We look for the biaxial strain in the (10-10) plane at which Se (P3_221) has a volume per atom of 24.344 Å³. A deviation of up to 0.030 Å³ is accepted. The calculations use PBE+D3(BJ) in GPAW. Runs can be carried out at -1.6, -0.8, 0, +0.8 and +1.6 % and at no other settings.

At 0 %, the first run gives 24.207 Å³.

At this point the value is too low. The relevant fact is that stretching a crystal usually gives it more volume. This points to +0.8 % as the next setting. The run gives 24.351 Å³. This is within the tolerance of the target. The search stops here.